# Which biaxial strain in the (001) plane gives TiCrBr2O2 (Pmm2) the wanted volume per atom

The task was to set the biaxial strain in the (001) plane so that TiCrBr2O2 (Pmm2) had a volume per atom of 17.721 Å³, within 0.030 Å³. Calculations with rVV10 in the unnamed plane-wave code answered it. The available settings were -3, -2, -1 and 0 %. No others could be used.

The search began at 0 %, which gave 18.353 Å³.

We had a value that was too high. The physics was clear: stretching a crystal usually gives it more volume. So −2 % came next. Its result was 17.942 Å³.

The linear estimate from the last two runs was about −3.1 %. The nearest setting we could use was −3 %. There the value was 17.734 Å³.

That met the tolerance. The search was over after three runs.